Biaxial strain in the (010) plane required for a given density in AuGe4 (Ccce)

Calculations with PBEsol in the unnamed plane-wave code locate the biaxial strain in the (010) plane that brings the density of AuGe4 (Ccce) to 8.55 g/cm³, within 0.01 g/cm³. Results are available solely for -1.2, 0, +1.2 and +2.4 %.

Initially, at 0 %, the value is 8.68 g/cm³.
With the current value too high, the search moves to +1.2 %, because stretching a crystal usually lowers its density. This setting gives 8.61 g/cm³.
A linear estimate places the target at about +2.2 %. The run at the nearest setting, +2.4 %, yields 8.55 g/cm³.
As this lies within the tolerance, no further runs are needed. The search took three runs.

The following table lists all runs in chronological order.

| strain (%) | density (g/cm³) |
|---|---|
| 0 | 8.68 |
| 1.2 | 8.61 |
| 2.4 | 8.55 |